Which strain along [100] under uniaxial stress gives GaIn4As4P (I4mm) a density of 6.417 g/cm³, within 0.006 g/cm³, is determined here by calculations with PBE in Quantum ESPRESSO. Runs could be performed at -4.5, -3, -1.5 and 0 % and at no other settings.

A first calculation at -1.5 % gives 6.378 g/cm³. The value so far was too low. Since stretching a crystal usually lowers its density, the next run moved to -4.5 %, which gave 6.434 g/cm³. Drawing a straight line through the last two results puts the target near -3.6 %, so the next run is at -3 %, the closest setting available. It gives 6.404 g/cm³. For the neighbouring settings -4.5 % and -3 %, the results fall on either side of 6.417 g/cm³ and both lie outside the tolerance. -3 % is the closer, with 6.404 g/cm³. A straight line between the two results meets the target at about -3.6 %.